At what biaxial strain in the (0001) plane does the strain normal to the plane of Mg5Hg3SeS7 (P3m1) reach 1.43 %, within 0.20 %? Calculations with PBEsol in VASP are used to answer this. The available settings are limited to -2, -1, +1 and +2 %.

The search begins at +1 %, with a result of -1.00 %. The value so far is too low. Since a crystal that is stretched in a plane usually gets thinner across it, the next setting is -1 %, which gives 1.00 %.

Moving further in the same direction, to -2 %, gives 1.99 %. The search ends without a match. Settings -2 % and -1 % are neighbours and bracket 1.43 %, yet both results fall outside the tolerance. The nearest result is 1.00 %, from -1 %, and a straight line between the two gives the target at roughly -1.4 %.